# Reaching a target mean nearest-neighbour distance in TiNbO4 (I-4m2) by adjusting the pressure

At what pressure does the mean nearest-neighbour distance of TiNbO4 (I-4m2) come to 1.9797 Å, within 0.0010 Å? Calculations with PBEsol in VASP 6.6.1 answer this. The available settings are limited to 0, 2.5, 5 and 7.5 GPa.

We start at 0 GPa and get 1.9873 Å. Our current value is too high, and pressure usually brings the atoms closer together. The search therefore moves to 5 GPa, which gives 1.9733 Å. Drawing a straight line through the last two results, we expect the target near 2.7 GPa. We take the closest available setting, 2.5 GPa, and get 1.9800 Å. The result falls within the tolerance, so the search is finished after three runs.